**Matching a wanted shear modulus within crystals that contain sodium**

Among 13 crystals that contain sodium, one is sought whose shear modulus is 21.97 GPa within 1.00 GPa. Calculations with SevenNet-l3i5 in SevenNet 0.13.0 are run on one candidate after another.

For reference, the table below gives the volume per atom of the candidates, taken from earlier calculations.

```
candidate	structure	volume per atom (Å³)
NaBeAs	P6_3/mmc	19.127
NaO3	I4/mcm	12.780
Na2AlGaO4	C2/m	10.231
NaLiSc4Au2O8	P-1	14.018
Na2MnZnO4	P-6m2	13.329
Na6ZnAl2	C2/m	27.706
NaLiS2	P6_3/mmc	19.525
Rb3NaO12	I-42m	18.584
Na3InO2	Pmmm	17.601
Na2HCl	R-3m	19.440
NaBO2	P2_1/c	13.579
Na6Se2ClO8F	Fm-3m	16.067
Na7InO4	Cmmm	17.459
```

Earlier results for crystals that contain sodium show that those with a larger volume per atom mostly have a lower shear modulus. We use this to choose the next candidate. First up is NaBO2, with a shear modulus of 18.17 GPa. Since the result is too low, we turn to Na2MnZnO4, which has a smaller volume per atom (13.329 Å³). It gives 22.40 GPa. This is the crystal we were looking for, so the search stops here.